Among 11 point defects in crystals that contain sulfur, I searched for one whose change in volume per atom is −1.40 % to within 0.10 %. Each candidate was calculated separately with PBE+D3(BJ) in VASP. The distance to the site's neighbours of each candidate is known from earlier calculations and is listed below.

| candidate | crystal structure | defect | mean distance to neighbours (Å) |
|---|---|---|---|
| GaInSeS | P3m1 | Ge-doped, cell of 32 atoms | 2.495 |
| InS | R3m | Sb-doped, cell of 28 atoms | 2.768 |
| Mo4Se7S | P3m1 | 25% Nb | 2.572 |
| PtSnS4 | P-3m1 | Bi-doped, +2% biaxial strain in the (0001) plane, cell of 24 atoms | 2.715 |
| WMo3S8 | Pmm2 | N-doped, cell of 24 atoms | 2.004 |
| NbW3S8 | Imm2 | 12.5% Cl | 2.477 |
| PtSn2S6 | P-3m1 | N-doped, cell of 36 atoms | 2.138 |
| TaNbSe2S2 | P3m1 | 25% As | 2.728 |
| W2Mo2Se3S5 | P3m1 | 11.1% I | 2.768 |
| HfS2 | CdI2 type | 5.56% Cl | 2.667 |
| PtTeS | P3m1 | Bi-doped, cell of 27 atoms | 2.744 |

Among point defects in crystals that contain sulfur, earlier results indicate that a larger distance to the site's neighbours usually comes with a larger change in volume per atom. This tells me which candidate to try. I began with Sb-doped InS, whose change in volume per atom I calculated as 2.17 %. To bring the value down, I picked N-doped WMo3S8, with a smaller distance to the site's neighbours (2.004 Å), and got −1.31 %. This crystal is the one I was looking for.